# How to set the biaxial strain in the (0001) plane so that Al3Ga2As2P3 (R3m) reaches a chosen strain normal to the plane

To find the biaxial strain in the (0001) plane that brings the strain normal to the plane of Al3Ga2As2P3 (R3m) to -0.689 % (within 0.070 %), I ran a series of PBE calculations with VASP. The settings available are -1.5, -0.75, +0.75 and +1.5 %. No other values can be run.

Starting at -1.5 %, the run gives 0.726 %. At this point the result is too high. The physics helps here: a crystal that is stretched in a plane usually gets thinner across it. So +0.75 % is the sensible next step, and it returns -0.341 %.

Fitting a straight line to the last two runs suggests +1.48 %. The closest setting on offer is +1.5 %, and the result is -0.674 %. That meets the target within the tolerance, and the search ends here.